### Setting the mean nearest-neighbour distance of Cu2Ag3AuSn2 (Amm2) through the pressure

At which pressure does the mean nearest-neighbour distance of Cu2Ag3AuSn2 (Amm2) reach 2.7395 Å, within 0.0040 Å? Answered by PBE calculations in SIESTA 5.4.2. The settings are limited to 0, 5, 10, 15 and 20 GPa.

Beginning at 0 GPa: 2.8159 Å. So far the value is too high. It is known that pressure usually brings the atoms closer together, so the next run uses 10 GPa and gives 2.7689 Å. The last two points, joined by a straight line, give about 16.3 GPa. Closest available is 15 GPa, giving 2.7482 Å. Moving further the same way, to 20 GPa: 2.7296 Å. No match. The target of 2.7395 Å sits between the results for the adjacent settings 15 GPa and 20 GPa, both outside tolerance. 15 GPa is closest with 2.7482 Å. A straight line between the two results meets the target at roughly 17.3 GPa.